Search among films with (100) faces for a target ionisation energy

Calculations with PBEsol in VASP were run on 11 films with (100) faces, one at a time, to find one whose ionisation energy reached 5.36 eV within 0.10 eV.

Known from previous calculations, the band gap of the candidates was as follows.

```
candidate        crystal structure    film  band gap (eV)
Sc3InN4(100)                I4/mmm   9.0 Å          1.227
LiTaO3(100)                   Cmcm  13.2 Å          3.666
CsNa3O2(100)                  C2/m   6.7 Å          1.026
AlInAg2Se4(100)                I-4   9.0 Å          0.638
AlB2N3(100)                  I-4m2   8.1 Å          1.441
BaH2(100)                     Pnma  13.3 Å          2.532
TiSnO4(100)                  I-4m2   7.7 Å          2.734
InB2P3(100)                   Imm2   3.4 Å          1.479
AlGa4As4P(100)                Imm2   6.0 Å          0.197
ZrTiO4(100)                   C2/m  12.2 Å          3.366
CsSrBr3(100)                  Pnma  16.8 Å          4.117
```

Among films with (100) faces, a larger band gap had mostly gone with a higher ionisation energy in earlier results. The search was steered by this.

A first calculation on ZrTiO4(100) gave an ionisation energy of 7.19 eV.

To bring the value down toward the target, a smaller band gap was tried: InB2P3(100), at 1.479 eV, which gave 5.49 eV.

From a straight line through the last two points, the target lay at a band gap of about 1.335 eV. AlB2N3(100), at 1.441 eV, was the closest match left, and it gave 5.39 eV.

Its result lay within the tolerance, so this was the crystal looked for. The search ended after three runs.